Our aim was to tune the pressure until the product of resistivity and mean free path of AlCu3 (Fm-3m) came within 0.020 ×10⁻¹⁶ Ω m² of 6.676 ×10⁻¹⁶ Ω m². All runs were done in the unnamed code with PBEsol. The calculations could be done at 0, 5, 10, 15 and 20 GPa only.

The first run, at 0 GPa, gives 7.052 ×10⁻¹⁶ Ω m². The value from the first run, at the extreme setting, was too high. With only one direction left to go, we moved on to 10 GPa. This run gave 6.830 ×10⁻¹⁶ Ω m². A linear estimate based on the last two runs gives about 16.9 GPa. We ran 15 GPa, as close to that as possible, and obtained 6.743 ×10⁻¹⁶ Ω m². From a straight line through the last two runs we expect the target at about 18.9 GPa. The nearest setting is 20 GPa, giving 6.667 ×10⁻¹⁶ Ω m². We stopped here, since this result is within the tolerance. In total the search took four runs.

For reference, the following table collects every run described above in the order they were done.

```
pressure (GPa)  resistivity × mean free path (×10⁻¹⁶ Ω m²)
0                                                    7.052
10                                                   6.830
15                                                   6.743
20                                                   6.667
```